The question is which of 10 films that contain palladium has a net spin moment per atom of 0.8 μB, within 0.1 μB. To answer it, the net spin moment per atom is calculated with PBE in Quantum ESPRESSO, one candidate after the other.

Below, the density of states near the Fermi level of each candidate is given as found in earlier calculations.

```
candidate	crystal structure	film	DOS within 0.2 eV of the Fermi level (states/eV per atom)
Co4Pd(010)	Immm	5.3 Å	1.442
MnFeNiPd(100)	Ama2	6.5 Å	0.885
CoNi3Pd2(010)	Amm2	5.6 Å	1.499
CoPd(11-20)	R-3m	5.4 Å	1.276
MnCoNiPd(110)	Pmm2	8.6 Å	0.942
Ni3Pd2(100)	C2/m	11.2 Å	1.660
FePd3(111)	Cu3Au type	4.5 Å	1.028
Ni2Pd7(110)	–	12 Å, Ni at the surface	1.652
FeCo2Pd(110)	P4mm	3.7 Å	1.014
CoNi3PdPt(100)	–	13 Å, Pd at the surface	1.389
```

Earlier results indicate that, for films that contain palladium, the net spin moment per atom is mostly smaller where the density of states near the Fermi level is higher. The choice of candidates follows this pattern.

First in line is Ni2Pd7(110), with a calculated value of 0.5 μB. Too low. A lower density of states near the Fermi level should help, so Co4Pd(010) (1.442 states/eV per atom) comes next and yields 1.6 μB. Since the value is too high, we turn to CoNi3Pd2(010), with a higher density of states near the Fermi level of 1.499 states/eV per atom. The result is 0.8 μB. This crystal is the one that was looked for, and the search ends here.